This section determines the biaxial strain in the (0001) plane at which the density of Al3CuPt (P3m1) equals 7.254 g/cm³ to within 0.020 g/cm³, using PET-OMAD-S calculations in UPET. The set of settings at which runs are possible is limited to -1, 0, +1 and +2 %.

The first run, at 0 %, gives 7.368 g/cm³.

The current value is too high. It is known that stretching a crystal usually lowers its density. The search therefore moves to +2 %, which yields 7.144 g/cm³.

The straight line through the two most recent results meets the target at roughly +1.0 %. At +1 %, the nearest setting that can be used, the calculation gives 7.255 g/cm³.

The result is within the tolerance, so the search is complete after three runs.